Among 10 point defects in crystals that contain nitrogen, one with a maximum gap near the Fermi level of 2.03 eV (tolerance 0.10 eV) is sought. Candidates are calculated one by one using r2SCAN in VASP. The distance to the site's neighbours of each candidate is known from earlier calculations and is listed below.

\begin{tabular}{lrrr}
\hline
candidate & crystal structure & defect & mean distance to neighbours (Å) \\
\hline
InN & wurtzite & Ti-doped, cell of 36 atoms & 1.96 \\
InAlN2 & R-3m & 14.3\% Sn & 2.31 \\
AlBN2 & R3m & Ge-doped, cell of 28 atoms & 1.83 \\
Y2Sc3N5 & Immm & Si-doped, cell of 30 atoms & 2.55 \\
Sc2AlN3 & I4/mmm & 6.67\% Se & 2.50 \\
GaInN2 & P3m1 & S-doped, cell of 36 atoms & 2.44 \\
Zr2SN2 & P6\_3/mmc & 12.5\% As & 3.02 \\
MgSiN2 & Pna2\_1 & B-doped, cell of 32 atoms & 1.61 \\
Sc2GaIn2N5 & R3m & 20\% C & 2.34 \\
YScInN3 & P3m1 & Hg-doped, cell of 24 atoms & 2.44 \\
\hline
\end{tabular}

In earlier results for point defects in crystals that contain nitrogen, distances to the site's neighbours and maximum gaps near the Fermi level mostly moved in opposite directions: a larger distance to the site's neighbours, a smaller maximum gap near the Fermi level. This trend guides the selection here. The first candidate is B-doped MgSiN2. Its maximum gap near the Fermi level comes out as 4.37 eV. This is too high, so a crystal with a larger distance to the site's neighbours is next: InAlN2 with 14.3% Sn, with 2.31 Å. It gives 2.06 eV. The value agrees with 2.03 eV within tolerance, which identifies this crystal as the one being searched for.